Here I determine, with LDA calculations in CP2K 2026.2, the pressure at which TiAl (P4/mmm) has a lattice parameter c of 3.91 Å within 0.01 Å. The available settings are 0, 5, 10, 15 and 20 GPa, and I have no runs between them.

I start at 0 GPa, which gives 4.00 Å. The last result was too high. Since pressure usually shortens the lattice parameters, the target lies toward 5 GPa, and that run gave 3.95 Å.

A linear estimate from the last two runs puts the target near 9.0 GPa, so I run at 10 GPa, the closest available setting. It gives 3.91 Å. This falls within the tolerance, so I ended the search.